## Screening crystals of the Cu3Au type that contain gold by their density

Here we search 14 crystals of the Cu3Au type that contain gold for one whose density comes to 8.65 g/cm³ within 0.30 g/cm³. Calculations with PET-OMAD-S in UPET are run for one candidate at a time. The table below gives the known mean atomic mass of each candidate.

```
candidate  mean atomic mass (u)
GaAu3                    165.16
NiAu3                    162.40
LiAu3                    149.46
CuAu3                    163.61
AuPd3                    129.06
Ti3Au                     85.14
AgAu3                    174.69
Zn3Au                     98.28
ZnAu3                    164.07
Au3Pb                    199.53
AuSn3                    138.28
Au3Pd                    174.33
CdAu3                    175.83
AlAu3                    154.47
```

For crystals of the Cu3Au type that contain gold, earlier results show that the mean atomic mass and the density mostly rise together, so that a higher mean atomic mass goes with a higher density. We used this trend to pick the next candidate.

The calculation for CuAu3, the first candidate, gives 17.38 g/cm³.

Since we are above the target, we look for a lower mean atomic mass. For Ti3Au it is 85.14 u, and the result is 8.72 g/cm³.

So this is the crystal that was sought, and the search ends at this point.